The aim is to locate the pressure for which the shear modulus of BN (zinc blende) comes to 398 GPa within 2 GPa, using PBEsol in VASP. We can run the calculation at 0, 5, 10 and 20 GPa and at no other setting.

The first run, at 0 GPa, gives 390 GPa. The first run used the setting at the very end of the range, and its result was too low, so the search continued with the settings on the only side left, beginning with 5 GPa. It gave 398 GPa. That falls within the tolerance, so no further runs are needed.